We seek the biaxial strain in the (10-10) plane at which ZnHgSe2 (P3m1) has an in-plane stress of -0.628 GPa, to within 0.100 GPa, and we use PBE in GPAW to find it. Our calculations admit no settings other than -1.6, -0.8, +0.8 and +1.6 %.

The first run, at +1.6 %, gives 1.238 GPa. The value so far is too high. Since more stretching needs more tensile stress, the next run moves to +0.8 %, which gives 0.619 GPa. Drawing a straight line through the last two results, we expect the target at about -0.81 %. The nearest setting we can use is -0.8 %, which yields -0.627 GPa. The result is close enough to the target of -0.628 GPa, so no further run is needed.